Finding the share of P replaced by As at which LiZnP (half-Heusler) reaches a set density

At which share of P replaced by As does the density of LiZnP (half-Heusler) reach 3.7 g/cm³, within 0.1 g/cm³? I answer this with PET-OMAD-S calculations in UPET 0.3.1. Calculations can be run at 0, 25, 50, 75 and 100 %, but not at values in between or beyond these.

The run at 25 % comes first and gives 4.0 g/cm³. That is too high, and one run does not tell me which way to go, so I make a second run at 0 %. It gives 3.8 g/cm³. The value is within the tolerance, which completes the search in two runs.